This example shows how to search 11 crystals of space group Pm for a minimum direct gap of 1.133 eV, to within 0.100 eV, by calculating the minimum direct gap of one candidate at a time with r2SCAN in GPAW 26.7.0. We can make use of the mean atomic mass, which is known for every candidate and given in this table.

<table>
<tr><th>candidate</th><th>mean atomic mass (u)</th></tr>
<tr><td>Si2GeSnO8</td><td>31</td></tr>
<tr><td>KNaH4N2</td><td>12</td></tr>
<tr><td>AlGa2InAs4</td><td>73</td></tr>
<tr><td>Zn3CdTe2Se2</td><td>90</td></tr>
<tr><td>SiGeSn4N8</td><td>49</td></tr>
<tr><td>ZrTi3O8</td><td>30</td></tr>
<tr><td>ZnCd3Te4</td><td>114</td></tr>
<tr><td>HfGe2N4</td><td>54</td></tr>
<tr><td>Si4Ge6SnPb</td><td>73</td></tr>
<tr><td>Be7HgTe8</td><td>80</td></tr>
<tr><td>K2GeSnI6</td><td>103</td></tr>
</table>

For crystals of space group Pm, earlier results suggest that the minimum direct gap is mostly smaller where the mean atomic mass is higher. This is our guide in choosing the next candidate.

Our first calculation is for HfGe2N4, and it gives 2.084 eV. We are above the target, so we go to Be7HgTe8, whose mean atomic mass is higher at 80 u. This gives 1.661 eV. If we draw a straight line through the last two results, the target falls at a mean atomic mass of roughly 112 u. The closest remaining candidate is ZnCd3Te4 (114 u), which gives 1.221 eV. This is close enough, so this crystal is our answer after three runs.